**Finding the pressure at which ZnCu2GeSe4 (I-42m) reaches a chosen density**

The aim is a density of 5.68 g/cm³ for ZnCu2GeSe4 (I-42m), within 0.01 g/cm³, by changing the pressure. Each setting was calculated with PET-OMAD-S, using UPET. Since the calculations can only be done at 0, 0.5, 1 and 2 GPa, the question really comes down to which of these settings gets closest.

I started at 1 GPa, which gives 5.72 g/cm³. The current result is too high, and pressure raises the density. Putting those two together, the next setting to try was 0 GPa. It gave 5.64 g/cm³. The last two points, joined by a straight line, hit the target at about 0.50 GPa. The nearest setting to that is 0.5 GPa, which comes out at 5.68 g/cm³. That is close enough to 5.68 g/cm³, so no further runs were needed.